# Search over biaxial strain in the (001) plane for a wanted mean nearest-neighbour distance of ZnTe (zinc blende)

The question was which biaxial strain in the (001) plane gave ZnTe (zinc blende) a mean nearest-neighbour distance of 2.6331 Å, within 0.0009 Å. It was answered with calculations using SCAN in GPAW. The workflow allowed runs at 0, +0.75, +1.5 and +2.25 % and at no other settings.

The search began at 0 %, which gave 2.6276 Å. The current value was too low, and stretching a crystal usually moves its atoms apart. Accordingly, +0.75 % was chosen as the next setting. Its run gave 2.6337 Å. This value was accepted as within the tolerance, which ended the search. Interpolating between the runs, exactly 2.6331 Å would have been reached at about +0.676 %.